### Search over biaxial strain in its plane for a set mean nearest-neighbour distance of InBiPBr (single layer)

The question is which biaxial strain in its plane brings the mean nearest-neighbour distance of InBiPBr (single layer) to 2.890 Å, within 0.001 Å. Calculations with MACE-MPA-0 in MACE 0.3.16 answer it. Runs are possible only at 0, +1, +2 and +4 %.

The first run, at 0 %, gives 2.864 Å. The value so far is too low. It is known that stretching a crystal usually moves its atoms apart. This points to +1 %. The run there gave 2.871 Å.

The linear estimate from the last two runs is about +3.7 %. The closest setting on offer is +4 %. The result is 2.890 Å. This is within the tolerance. The search ends.